The question considered is which share of Ag replaced by Pd brings the density of InAg3Au (Cm) to 12.4 g/cm³, with a tolerance of 0.1 g/cm³. It is answered by PBEsol calculations in VASP. Calculations are available only at the following settings: 0, 16.7, 50, 83.3 and 100 %.

A first calculation at 0 % gives 11.8 g/cm³. A value that is too low at the outermost setting leaves only one direction open. This was the outcome of the first run, and the search continued with 16.7 %, which gave 12.0 g/cm³. A straight line through the last two runs reaches the target at about 50 %. The nearest available setting is 50 %, which gives 12.4 g/cm³. This value lies within the tolerance of the target, and the search stops after three runs.